The task is to find the biaxial strain in the (0001) plane that gives ScGa2InO6 (R3) an in-plane stress of 2.7 GPa within 0.6 GPa. Each run is a PBEsol calculation in Quantum ESPRESSO 7.5. Only -1.5, -0.75, +0.75 and +1.5 % are available as settings for the runs.

At +1.5 %, the first calculation gives 5.6 GPa. So far the value is too high. The next setting follows from the fact that more stretching needs more tensile stress, which points to +0.75 %. Its result is 2.8 GPa. With this result inside the tolerance, the search is complete after two runs.